Finding a wanted band gap among crystals that contain boron

Target: a band gap of 0.62 eV, within 0.04 eV. Candidates: 13 crystals that contain boron. Each is calculated with revPBE in GPAW, one at a time. The candidates and their known mean atomic mass are listed here.

| candidate | structure | mean atomic mass (u) |
|---|---|---|
| AlBP2 | P3m1 | 24.9 |
| MgNi3B | Pm-3m | 42.2 |
| B2SbAs | P3m1 | 54.6 |
| InBSbAs | R3m | 80.6 |
| Al2GaB3P3N3 | P31m | 24.3 |
| GaBP2 | P3m1 | 35.6 |
| InBP2 | P3m1 | 46.9 |
| Al2BN3 | I-4m2 | 17.8 |
| B6AsP2N3 | P31m | 20.3 |
| AlGa2B3P3N3 | P31m | 27.8 |
| GaBPN | P3m1 | 31.4 |
| VB2 | P6/mmm | 24.2 |
| InBAsP | R3m | 57.9 |

The choice is guided by earlier results for crystals that contain boron. In these, the band gap is mostly smaller where the mean atomic mass is higher.

The first candidate is Al2GaB3P3N3. Its band gap comes out at 0.94 eV. To bring the value down, a crystal with a higher mean atomic mass is chosen. This is GaBPN (31.4 u), which gives 0.36 eV. Linear estimate: a mean atomic mass of about 28.2 u. Nearest candidate left: AlGa2B3P3N3, with 27.8 u. Result: 0.65 eV. This crystal matches the target. No further candidates are needed.